Tuning the band gap of CsPbF3 (cubic perovskite) by biaxial strain in the (001) plane

The aim here is to find the biaxial strain in the (001) plane at which the band gap of CsPbF3 (cubic perovskite) reaches 2.54 eV, within 0.01 eV. The calculations use PBEsol in GPAW. The settings available for the runs were -1.5, -0.75, 0, +0.75 and +1.5 %, and no others.

The search begins at 0 %, with a result of 2.51 eV.

That is too low, and one run does not tell us which way to go, so a second run follows at -1.5 %. It gives 2.32 eV.

The step went in the wrong direction. We turn around and run at +0.75 %, which gives 2.55 eV.

That is close enough to the target of 2.54 eV, and the search stops after three runs.

To hit 2.54 eV exactly, interpolation between the runs suggests about +0.563 %.

All of the runs described above are gathered in the table that follows, in the order they were made.

```
strain (%),band gap (eV)
0,2.51
-1.5,2.32
0.75,2.55
```